### Screening crystals of space group P2/m that contain nitrogen for a chosen band gap

Out of 12 crystals of space group P2/m that contain nitrogen, we want the one with a band gap of 0.855 eV, within 0.050 eV. Candidates are calculated in turn with LDA, using FLEUR MaX-R8.1. Structure relaxation was done first, with r2SCAN, and the values here build on those structures. For all candidates the mean atomic mass is known in advance:

| candidate | mean atomic mass (u) |
|---|---|
| VWCN | 65 |
| Sc2AlGaN4 | 30 |
| SrZn2N2 | 49 |
| Sc2AlInN4 | 36 |
| ZrWMo2N4 | 65 |
| InAlN2 | 42 |
| ScAl2In3N6 | 44 |
| Sc3AlN4 | 27 |
| Sc2AlIn3N6 | 45 |
| Y3Sc2AlN6 | 39 |
| ZrHfTi2N4 | 53 |
| ZrHfRu2N4 | 66 |

The choice follows a trend seen for crystals of space group P2/m that contain nitrogen. Earlier results show that a higher mean atomic mass mostly comes with a smaller band gap.

The first candidate is ZrWMo2N4, and its band gap comes out as 0.000 eV.

Below the target, so a lower mean atomic mass is next: Sc2AlIn3N6 with 45 u. Result: 0.887 eV.

Sc2AlIn3N6 meets the target with 0.887 eV, after two runs.